We are given 8 point defects in crystals that contain ruthenium and wish to find one whose defect formation energy lies within 0.100 eV of 2.864 eV. The defect formation energy is computed for a single candidate at a time, with LDA in the unnamed code. The table below gives the outward shift of the neighbours of each candidate, taken from earlier calculations.

| candidate | crystal structure | defect | mean outward shift of neighbours (Å) |
|---|---|---|---|
| Ru3Mo | P6_3/mmc | Mo vacancy, cell of 23 atoms | -0.03 |
| RuSi | P2_13 | Ru vacancy, cell of 31 atoms | -0.07 |
| Y2Ru2O7 | Fd-3m | O vacancy (next to 4 Y), cell of 43 atoms | 0.06 |
| La7PdRuTe2 | Cm | Ru-on-La antisite (site 1 of 7), cell of 33 atoms | -0.39 |
| Ru3OsB8 | Amm2 | Ru vacancy (site 2 of 2), cell of 35 atoms | -0.09 |
| CoPd2RuSi8 | P2/m | Co-on-Pd antisite (site 1 of 2), cell of 24 atoms | -0.12 |
| TaNbRu6 | C2/m | Ru vacancy (next to 1 Nb, 8 Ru and 3 Ta), cell of 31 atoms | -0.02 |
| EuRu4P12 | Im-3 | Ru-on-P antisite, cell of 34 atoms | 0.03 |

Among point defects in crystals that contain ruthenium, a larger outward shift of the neighbours has mostly gone with a higher defect formation energy in earlier results, and this guides which candidate to try.

We begin with the Co-on-Pd antisite in CoPd2RuSi8, and its defect formation energy is found to be -0.389 eV.

Too low, so a larger outward shift of the neighbours is wanted. We take the O vacancy in Y2Ru2O7 (0.06 Å), which yields 6.485 eV.

A straight line through the last two results puts the target at an outward shift of the neighbours of about -0.03 Å. Of the candidates left, the Mo vacancy in Ru3Mo (-0.03 Å) comes nearest, and it gives 3.686 eV.

A linear estimate from the last two results points to an outward shift of the neighbours of roughly -0.06 Å. Among those not yet tried, the Ru vacancy in RuSi lies nearest with -0.07 Å, and we obtain 0.216 eV.

The search closes without a result. Both the rule used to choose candidates and the values computed so far point to an outward shift of the neighbours in the interval from -0.07 Å to -0.03 Å, and no candidate left untested lies in it. Of the crystals examined, the Mo vacancy in Ru3Mo came closest, at 3.686 eV.